# Tuning the mean nearest-neighbour distance of Sr2ZrRuO6 (I4/m) through the biaxial strain in the (001) plane

Aim: find the biaxial strain in the (001) plane at which Sr2ZrRuO6 (I4/m) has a mean nearest-neighbour distance of 2.1248 Å, within 0.0010 Å, using PBEsol in the unnamed plane-wave code. We can run at 0, +1.2, +2.4 and +3.6 % only.

The search starts at 0 %, which gives 2.1083 Å. The current result is too low. This points to +2.4 %, because stretching a crystal usually moves its atoms apart, and the run at +2.4 % gives 2.1248 Å. The result is within tolerance, which ends the search after two runs.